Finding a crystal with the wanted quasiparticle mass enhancement among crystals that contain ruthenium

Among 13 crystals that contain ruthenium, we look for one with a quasiparticle mass enhancement of 2.635, to within 0.050. Each candidate is calculated in turn, with PBEsol+DMFT in w2dynamics 1.1.5 on the bands of Quantum ESPRESSO 7.5. Before these calculations, the crystal structures were relaxed with a different method, r2SCAN. The DMFT results are for the paramagnetic state at 600 K.

We start from known values. Earlier calculations give the following maximum lasting d-shell moments:

<table>
<tr><th>candidate</th><th>structure</th><th>max. lasting moment of a d shell (μB)</th></tr>
<tr><td>Al2Ru</td><td>P4/mmm</td><td>0.052</td></tr>
<tr><td>InRuPb</td><td>Imma</td><td>0.144</td></tr>
<tr><td>BaRu2O6</td><td>P-31m</td><td>0.743</td></tr>
<tr><td>HfRu2Si2</td><td>I4/mmm</td><td>0.000</td></tr>
<tr><td>Ca2LiRuO6</td><td>I4/m</td><td>0.515</td></tr>
<tr><td>TiRu</td><td>CsCl type</td><td>0.024</td></tr>
<tr><td>Ba2TiRuO6</td><td>P4/mmm</td><td>0.996</td></tr>
<tr><td>TaRu3</td><td>P6_3/mmc</td><td>0.133</td></tr>
<tr><td>GaRu3Ge2</td><td>P-6m2</td><td>0.369</td></tr>
<tr><td>Nb2Ru</td><td>I4/mmm</td><td>0.134</td></tr>
<tr><td>Al2Ru</td><td>Pnma</td><td>0.088</td></tr>
<tr><td>Co3Ni3Ru</td><td>R3m</td><td>0.958</td></tr>
<tr><td>Sr3Ru2O7</td><td>I4/mmm</td><td>1.200</td></tr>
</table>

The choice is guided by earlier results for crystals that contain ruthenium, in which those with a larger maximum lasting d-shell moment mostly have a larger quasiparticle mass enhancement.

We begin with TiRu, which gives 1.116.

That is too low, so next we take a crystal with a larger maximum lasting d-shell moment: Sr3Ru2O7, whose maximum lasting d-shell moment is 1.200 μB. It gives 2.615.

Sr3Ru2O7 meets the target with 2.615, after two runs in total.